At which biaxial strain in the (010) plane does ZrTiO4 (P2/c) have a minimum direct gap of 3.42 eV, to within 0.01 eV? We address this with PBEsol calculations in Quantum ESPRESSO 7.5. Calculations could be carried out at -3, -2, -1 and 0 % and at no other settings.

We begin at -1 %. The result is 3.37 eV.

The target is higher than this. A second point at -2 % is taken to find the direction. It returns 3.42 eV. This is close enough to the target value of 3.42 eV. The search therefore ends.